The target here is a mean nearest-neighbour distance of 2.2000 Å for Cs2NaCoF6 (Fm-3m), accepted within 0.0004 Å. Runs at different values of the strain along [111] under uniaxial stress are calculated with PBEsol in VASP until one meets it. No run can be made at settings other than -1.5, -1, -0.5 and 0 %.

At −1 %, the first calculation gives 2.2030 Å.

The current result is too high. Since stretching a crystal usually moves its atoms apart, the next setting is chosen on the side that corrects this, which is −1.5 %. It gives 2.2003 Å.

This result is within the tolerance, so the search ends here.